The question here is at which biaxial strain in the (0001) plane the volume per atom of Ti2NbN3 (P-3m1) reaches 10.202 Å³, within 0.010 Å³. It is answered with SevenNet-0 calculations in SevenNet 0.13.0. Calculations for this entry are available only at -1.2, 0, +1.2 and +2.4 %.

The first run, at 0 %, gives 10.132 Å³. The value so far is too low, and since stretching a crystal usually gives it more volume, the next setting to try is +1.2 %, which gives 10.205 Å³. This result lies within the tolerance, and the search ends. Between the runs, the value should pass through exactly 10.202 Å³ at about +1.15 %.